The task is to find the pressure at which the volume per atom of CdTe (zinc blende) reaches 33.0 Å³, within 0.2 Å³. Calculations with PBEsol in VASP answer this. Calculations are available only at 0, 1.5, 3 and 6 GPa.

At 0 GPa, the first run gives 34.2 Å³. A result that is too high calls for a change of setting. The change is chosen because pressure lowers the volume per atom. 3 GPa is taken next. It yields 32.2 Å³. The last two runs define a straight line. It meets the target at about 1.8 GPa. The next run is at 1.5 GPa, the nearest available setting, and gives 33.1 Å³. The target of 33.0 Å³ is reached within the tolerance. The search ends after three runs.